### Searching over the pressure for a wanted minimum optical phonon frequency in NiICl (R3m)

We look for the pressure that brings the minimum optical phonon frequency of NiICl (R3m) to 119.63 cm⁻¹ (tolerance 0.50 cm⁻¹), calculating with PBE+D3(BJ) in VASP 6.6.1. Only a fixed set of settings can be run here: 0, 1, 2 and 4 GPa.

The search begins at 0 GPa, with a result of 110.38 cm⁻¹. We started at the end of the range, and the result came out too low. That leaves settings on one side only. Next is 2 GPa, which gives 115.99 cm⁻¹. A linear estimate from the last two points puts the target near 3.3 GPa. We run the closest available setting, 4 GPa, and get 119.53 cm⁻¹. This meets the target, and we stop.